Goal: find, among 8 crystals of space group Fm-3m, a crystal whose effective electron mass is within 0.1 mₑ of 1.8 mₑ. The effective electron mass of each candidate is calculated separately with optB88-vdW in CP2K. Earlier calculations give the minimum direct gap of each candidate, listed below.

| candidate | minimum direct gap (eV) |
|---|---|
| Cs2LiYCl6 | 4.88 |
| BaSrTi2O6 | 1.73 |
| Cs2NaSbCl6 | 3.18 |
| Cs2NaLaCl6 | 5.12 |
| Cs2NaAlCl6 | 3.95 |
| Cs2NaInCl6 | 2.87 |
| Cs2NaYCl6 | 5.09 |
| Na2YAuCl6 | 2.32 |

Earlier results show a trend for crystals of space group Fm-3m. Those whose minimum direct gap is larger mostly have a larger effective electron mass, and this guides the selection.

The search begins with Cs2NaInCl6, which gives 0.4 mₑ.

The result falls short of the target. Moving to a larger minimum direct gap, we take Cs2NaLaCl6 (5.12 eV), which gives 1.8 mₑ.

This is the crystal the search was looking for.